### Tuning the ionisation energy of CrAsS4 (single layer) by biaxial strain in its plane

Calculations with SCAN in VASP were used to determine the biaxial strain in its plane for which CrAsS4 (single layer) reaches an ionisation energy of 6.42 eV, within 0.01 eV. The geometries used here come from earlier relaxations with r2SCAN. The available runs are restricted to 0, +0.75, +1.5 and +2.25 %, and intermediate settings were not computed.

The search began at 0 %, where the value is 6.37 eV.

With the first run at an extreme setting giving too low a value, there was only one way to go, and +1.5 % was run next, giving 6.46 eV.

By a linear estimate from the last two results the target lies near +0.83 %, so the next run was at +0.75 %, the closest available, giving 6.42 eV.

That is close enough to the target, 6.42 eV, and the search stops here after three runs.

The table below lists all runs described above, in the order in which they were made.

```
strain (%)  ionisation energy (eV)
0                             6.37
1.5                           6.46
0.75                          6.42
```